### Target density in crystals that contain fluorine

Goal: find, among 12 crystals that contain fluorine, a crystal whose density is within 0.100 g/cm³ of 6.202 g/cm³. The density of each candidate is calculated separately with PBE in VASP 6.6.1.

Known values of mean atomic mass for all candidates:

```
candidate	structure	mean atomic mass (u)
CaPbF4	P4/mmm	53.88
Ca3MgF8	Cmmm	24.71
LaLuY2N3F3	Pm	59.07
BaWF6	Fm-3m	54.39
K2MnF4	I4/mmm	29.88
BaNaGaF6	P312	38.23
RbNaGeF6	P3m1	32.79
Cs2NiF6	Fm-3m	48.72
ScF3	R-3c	25.49
Na2F	CdI2 type	21.66
Na3HF2	C2/m	18.00
BeF2	rutile	15.67
```

Among crystals that contain fluorine, a higher mean atomic mass has mostly gone with a higher density in earlier results, and the search uses this as a guide. The search begins with Cs2NiF6, which gives 3.889 g/cm³. Below target, so the search moves to LaLuY2N3F3, with a higher mean atomic mass (59.07 u), and obtains 6.236 g/cm³. With this result the crystal in question is found, after two runs.